# Searching crystals of space group I4/m that contain oxygen for a given minimum direct gap

We seek, among 10 crystals of space group I4/m that contain oxygen, a crystal whose minimum direct gap is 3.166 eV, to within 0.100 eV. Candidates are calculated one after another with mBJ in VASP 6.6.1. The structures used here come from an earlier relaxation with PBE. The following table gives the known mean atomic mass of each candidate.

| candidate | mean atomic mass (u) |
|---|---|
| Sr2SnPbO6 | 59.71 |
| HfTiPb2O6 | 73.68 |
| Sr2HfSnO6 | 56.84 |
| HfCd2PbO6 | 70.65 |
| Sr2ZrTiO6 | 41.03 |
| HfCd2SnO6 | 61.80 |
| Sr2ScNbO6 | 40.91 |
| SnO2 | 50.24 |
| Sr2TaGaO6 | 52.19 |
| Sr2MgWO6 | 47.94 |

Among crystals of space group I4/m that contain oxygen, a higher mean atomic mass has in earlier results mostly gone together with a smaller minimum direct gap. The search draws on this tendency.

We begin with Sr2ScNbO6, which gives 3.903 eV. This is too high, so a crystal with a higher mean atomic mass comes next. It is SnO2, with a mean atomic mass of 50.24 u, and it gives 3.361 eV. By a linear estimate from the last two results, the target corresponds to a mean atomic mass near 53.60 u. The closest remaining candidate is Sr2TaGaO6 (52.19 u), which yields 5.240 eV. For Sr2TaGaO6, the value moved the wrong way. So the mean atomic mass does not decide the matter alone. The search proceeds. Since the value is too high, the next candidate should have a higher mean atomic mass. For HfTiPb2O6 (73.68 u), the result is 3.107 eV. This meets the target of 3.166 eV within the tolerance. The crystal sought has been found after four runs.